Target: a Young's modulus of 230.5 GPa, within 9.0 GPa, among 11 crystals of space group Pm. Each candidate is calculated separately with PET-OMAD-S in UPET.

Earlier calculations give the mean nearest-neighbour distance of every candidate, listed below.

```
candidate   mean nearest-neighbour distance (Å)
Zr3TiSi4                                 2.5591
Si3SnPbC3                                2.0363
Ba4ICl7                                  3.1162
Ta2VCN2                                  2.0582
KLaAl2As2                                2.7423
Ga3AlN4                                  1.9192
Cd3Pd3P2                                 2.4895
YScIn2N4                                 2.2979
TiPtSiGe                                 2.5256
Sc4AlGa3N8                               1.9694
BeCd2HgS4                                2.3145
```

For crystals of space group Pm, previous results show the Young's modulus is mostly lower where the mean nearest-neighbour distance is larger. We use this to pick the next candidate. Candidate 1 is Ta2VCN2, with a Young's modulus of 385.5 GPa. The result is above the target, so the next candidate should have a larger mean nearest-neighbour distance. Zr3TiSi4 has 2.5591 Å and comes out at 225.8 GPa. This result fits, so this crystal is the answer and the search ends.